Among 9 crystals of three elements, I looked for one with a density of 5.13 g/cm³, within 0.10 g/cm³, calculating one at a time with PBE+D3(BJ) in VASP. Each candidate's mean atomic mass was known in advance:

```
candidate        mean atomic mass (u)
Mg2CdCl6 (C2/m)                 41.52
YBiTe2 (P3m1)                  138.27
InAgCl4 (R-3m)                  60.75
P2SeS2 (Cm)                     41.01
GaInP2 (Pmn2_1)                 61.62
GePbP2 (R3m)                    85.44
MgZnO2 (Pmn2_1)                 30.42
HfTeS (P-6m2)                  112.72
GaInSe2 (P3m1)                  85.62
```

For crystals of three elements, previous results suggest that the mean atomic mass and the density mostly rise together. Candidates with a higher mean atomic mass should therefore have a higher density, and I chose on that basis.

GaInSe2 came first and gave 5.31 g/cm³. The value was above the target. Going to a lower mean atomic mass meant GePbP2, at 85.44 u, which gave 5.27 g/cm³. Since the result was too high, I moved to a crystal with a lower mean atomic mass, GaInP2 (61.62 u), and got 4.50 g/cm³. Unfortunately, the search ended without finding it. What the results and the search rule point to is a mean atomic mass between 61.62 u and 85.44 u, and there is no untested candidate left in that range. The closest value was that of GePbP2, at 5.27 g/cm³.